Among 13 crystals of three elements, one was sought with a maximum zone-centre phonon frequency without LO shift of 1039.8 cm⁻¹, within 30.0 cm⁻¹. The r2SCAN calculations, run in VASP, took one candidate at a time.

Below are the candidates together with their mean nearest-neighbour distance, as found in earlier calculations.

| candidate | mean nearest-neighbour distance (Å) |
|---|---|
| Ni2SiGe (Heusler) | 2.4843 |
| HfCoBi (half-Heusler) | 2.6603 |
| K2CaF4 (I4/mmm) | 2.2978 |
| Ba2SeS (P4/mmm) | 3.2828 |
| Al5As3P2 (R3m) | 2.4034 |
| Rb2SiF6 (Fm-3m) | 1.9886 |
| MnSO4 (Cmcm) | 1.5770 |
| KAg2Sb (Heusler) | 3.1305 |
| SiSb2O7 (P6_3/m) | 1.8107 |
| Li3ClO (Pm-3m) | 2.0865 |
| Ga4Sb3N (P-43m) | 2.2928 |
| Bi2SeO2 (I4/mmm) | 2.5164 |
| Sr3SbN (Pm-3m) | 2.8125 |

Previous calculations on crystals of three elements had shown a tendency for the maximum zone-centre phonon frequency without LO shift to be lower when the mean nearest-neighbour distance was larger. That tendency guided which candidate came next. First came K2CaF4, and its maximum zone-centre phonon frequency without LO shift turned out to be 483.0 cm⁻¹. That was too low, so the next candidate had a smaller mean nearest-neighbour distance: MnSO4, with 1.5770 Å. It gave 1201.0 cm⁻¹. A linear estimate from the last two results pointed to a mean nearest-neighbour distance of roughly 1.7388 Å. The closest candidate left was SiSb2O7 (1.8107 Å), which gave 1023.9 cm⁻¹. This crystal met the target, and the search ended there.